At which pressure does the lattice parameter c of Ba3ZrTi2O9 (Pmm2) reach 3.987 Å, within 0.008 Å? Calculations with r2SCAN in VASP 6.6.1 answer this. The available settings are limited to 0, 4, 8 and 16 GPa.

The first run, at 0 GPa, gives 4.160 Å. So far the value was too high. The next setting, 4 GPa, lies on the side indicated by the fact that pressure usually shortens the lattice parameters. Its result was 4.105 Å. By a straight line through the two latest values, the target lies at about 12.6 GPa. At 16 GPa, the nearest setting, the result is 3.990 Å. The target of 3.987 Å is met within the tolerance, and the search is complete.